At which strain along [0001] under uniaxial stress does the density of Co3PdSi3Ge (R3) reach 7.721 g/cm³, within 0.005 g/cm³? Calculations with MACE-MPA-0 in MACE are used to find it. No settings other than -3.6, -2.4, -1.2 and 0 % can be run.

The search begins at 0 %, which gives 7.654 g/cm³. The result so far is too low, and stretching a crystal usually lowers its density. This points to −2.4 %. Result: 7.718 g/cm³. This is within the tolerance, and the search ends after two runs.